At which pressure does the volume per atom of Ru (hcp) come to 13.381 Å³, within 0.020 Å³? This was determined from r2SCAN calculations performed in the unnamed plane-wave code. Runs are available at 0, 2.5, 5, 7.5 and 10 GPa and at no other settings.

An initial calculation at 0 GPa returned 13.488 Å³. The next setting, 5 GPa, was selected on physical grounds: the value so far was too high, and pressure lowers the volume per atom. This run gave 13.297 Å³. From a linear estimate through the last two runs, the target should be reached at roughly 2.8 GPa. At 2.5 GPa, the closest accessible setting, the value was 13.390 Å³. With this value inside the tolerance, the search was concluded.